### ZrHfPb2O6 (P4/mmm): matching a target density through the pressure

Our goal was a density of 9.36 g/cm³, within 0.04 g/cm³, for ZrHfPb2O6 (P4/mmm). The question was which pressure gave this, and we found out by calculation with PBE in VASP. We restricted ourselves to 0, 4, 8 and 16 GPa, because no calculations could be carried out at any other setting.

At 4 GPa, the first calculation gave 9.15 g/cm³. At this point the value was too low. We knew that pressure raises the density, so we chose 8 GPa as the next setting, on the side that this pointed to. It gave 9.34 g/cm³. This met the target of 9.36 g/cm³ within the tolerance, so we stopped.